The task is to find, among 16 crystals that contain barium, a crystal whose elastic constant C13 is 30.7 GPa. A deviation of 1.0 GPa is allowed. The calculations use PBEsol in VASP, one crystal after another. We already know the formation energy of every candidate from earlier calculations. The values are as follows.

```
candidate	formation energy (eV/atom)
BaNa2SiSe4 (I-42m)	-1.1615
BaBrF (P4/nmm)	-3.2298
BaAgBi (P6_3/mmc)	-0.6760
BaSbPO2 (P4/mmm)	-1.1492
BaAlSi (P-6m2)	-0.4164
BaTeO4 (I4_1/a)	-1.8167
BaSrW2O8 (I-4)	-2.6836
BaCdC2O6 (R-3m)	-1.8490
BaNa2IN (P4/mmm)	-0.6188
BaNaNb2O6 (P4/mmm)	-2.8264
BaAl4 (I4/mmm)	-0.2369
Ba2MgS3 (P-3m1)	-1.8190
Ba2AuPtAs2 (P-6m2)	-0.9662
BaO (NiAs type)	-2.6378
BaGeF6 (R-3m)	-3.1291
BaCaLi2As2 (P-3m1)	-1.0390
```

What do earlier results tell us? For crystals that contain barium, the elastic constant C13 is mostly lower when the formation energy is higher. We pick candidates with this in mind.

1. First we calculate BaSrW2O8. This gives 44.8 GPa.
2. The result lies above the target. So we turn to BaCdC2O6, which has a higher formation energy of -1.8490 eV/atom. Its value is 48.3 GPa.
3. For BaCdC2O6 the value moved the wrong way. The rule of thumb fails here. The formation energy alone does not decide the result. We continue. We are too high. A crystal with a higher formation energy should help. Ba2AuPtAs2 has -0.9662 eV/atom and gives 30.6 GPa.

This matches the target of 30.7 GPa, so this crystal is the answer.